**Screening of crystals that contain nitrogen by net spin moment per atom**

A net spin moment per atom of 1.4 μB, within 0.1 μB, is the target of this search among 10 crystals that contain nitrogen. For each candidate, the net spin moment per atom is obtained from a separate WC calculation in GPAW 26.7.0. These calculations were performed on structures that had already been relaxed at the PBEsol level. Values of density of states near the Fermi level from earlier calculations are given for each candidate in the following table.

\begin{tabular}{lrr}
\hline
candidate & structure & DOS within 0.2 eV of the Fermi level (states/eV per atom) \\
\hline
Ta2Nb2CrN5 & P-6m2 & 0.300 \\
Mg4VN4 & P-43m & 0.327 \\
HfCr2N3 & I4/mmm & 0.436 \\
TaVN2 & P4/mmm & 0.688 \\
Co4N & Pm-3m & 1.329 \\
ZrHfCrN3 & I4mm & 0.355 \\
Fe3N & P6\_322 & 0.939 \\
HfCrAlN3 & I4mm & 0.171 \\
HfTiCrN3 & I4mm & 0.353 \\
Fe4N & Pm-3m & 1.091 \\
\hline
\end{tabular}

For crystals that contain nitrogen, it is known from earlier results that a higher density of states near the Fermi level is mostly accompanied by a larger net spin moment per atom. This trend is used to select the next candidate.

As the first candidate, HfTiCrN3 is calculated, and its net spin moment per atom comes out as 0.3 μB. This result is below the target, so a crystal with a higher density of states near the Fermi level is taken next: Fe4N, whose density of states near the Fermi level is 1.091 states/eV per atom. It gives 1.5 μB. Since 1.5 μB, obtained for Fe4N, is within the accepted tolerance, Fe4N is taken as the result of the search.